Calculations with PBEsol, performed in the unnamed plane-wave code, are used to find the biaxial strain in the (0001) plane that brings the electronic permittivity of ScInN2 (P3m1) to 6.855 within 0.008. The settings accessible to the calculations are restricted to -3, -2, -1 and 0 %.

A first run at 0 % gives 6.927. With the first run placed at the extreme setting and its value too high, all remaining candidates lay on one side. Of these, −2 % was calculated next and yielded 6.804. A straight line through the last two results reaches the target at about −1.2 %. The nearest available setting, −1 %, gives 6.856. Since the deviation from 6.855 is within the tolerance, this setting was accepted and the search was terminated after three runs.